For ZrHfCo4Si4 (C2/m), a mean nearest-neighbour distance of 2.361 Å is wanted, within 0.001 Å. The shear strain between [001] and [010] that gives it is found from SevenNet-0 calculations in SevenNet 0.13.0. Available settings: 0, +1.8, +3.6 and +5.4 %. No other settings can be run.

First, 0 % is tried. It gives 2.366 Å. Too high a value was returned by the first run. That run had been made at an extreme setting. For this reason the remaining candidates all lie on one side, and +1.8 % is taken next. The result is 2.361 Å. The tolerance is met, so no further runs are needed.